# Exercise: a search through crystals that contain beryllium for a chosen bulk modulus

We have 14 crystals that contain beryllium and want the one with a bulk modulus of 68 GPa, allowing 4 GPa. The bulk modulus is calculated with MACE-MPA-0 in MACE for one candidate at a time. The table below lists the mean nearest-neighbour distance for each candidate, taken from earlier calculations.

| candidate | mean nearest-neighbour distance (Å) |
|---|---|
| ZnBe2CdO4 (Pm) | 1.768 |
| Be3B2O6 (P4_2/mnm) | 1.548 |
| MgBe3Te2S2 (R3m) | 2.331 |
| BeSe (zinc blende) | 2.260 |
| MgBe4Au3 (R3) | 2.434 |
| Be3CdO4 (I-42m) | 1.755 |
| BeCd2O3 (Imm2) | 1.858 |
| BeCdSeS (P3m1) | 2.305 |
| BeCdSnPbAs4 (I-4) | 2.437 |
| MgBeO2 (Cm) | 1.750 |
| Mg2BeSeS2 (P3m1) | 2.327 |
| Zn2BeHgS4 (P3m1) | 2.291 |
| ZnBeS2 (P-4m2) | 2.194 |
| Zn3Be3TeSe3S2 (P31m) | 2.267 |

Earlier results tell us something useful here: among crystals that contain beryllium, the bulk modulus is mostly lower when the mean nearest-neighbour distance is larger. The choice of candidates follows this trend.

1. The first candidate is ZnBeS2, and its bulk modulus comes out as 80 GPa.
2. Since we are above the target, we move to a larger mean nearest-neighbour distance and try BeSe, with a mean nearest-neighbour distance of 2.260 Å. This gives 86 GPa.
3. With BeSe, the result moved the wrong way. The rule of thumb does not always hold, so other things besides the mean nearest-neighbour distance matter. The search continues. We need a lower result, which points to a larger mean nearest-neighbour distance. MgBe3Te2S2, with 2.331 Å, gives 58 GPa.
4. A straight line through the last two results puts the target at a mean nearest-neighbour distance of about 2.306 Å. Of the remaining candidates, BeCdSeS (2.305 Å) comes nearest, and it gives 58 GPa.
5. Since we are below the target, we move to a smaller mean nearest-neighbour distance and try Zn3Be3TeSe3S2, with a mean nearest-neighbour distance of 2.267 Å. This gives 66 GPa.

This is within the tolerance, so this crystal is the one we were looking for.